### Finding the share of Bi replaced by As that gives AlGaBiSb (R3m) a target density

The aim of this search is to find the share of Bi replaced by As at which the density of AlGaBiSb (R3m) reaches 5.59 g/cm³, within 0.05 g/cm³. Each run is a PBE calculation in GPAW. No run can be made at settings other than 0, 33.3, 66.7 and 100 %.

At 100 %, the first calculation gives 4.56 g/cm³. The first run used the setting at one end of the available range, and its result was too low. Only settings on one side of it remain, so the next run uses 33.3 %, which gives 5.32 g/cm³. From the last two runs, a linear estimate puts the target at about 10 %. The run is made at 0 %, the nearest available setting, and gives 5.61 g/cm³. This value matches 5.59 g/cm³ within the tolerance, which ends the search.

Here is the complete set of runs from this workflow, arranged by the order of execution.

| share replaced (%) | density (g/cm³) |
|---|---|
| 100 | 4.56 |
| 33.3 | 5.32 |
| 0 | 5.61 |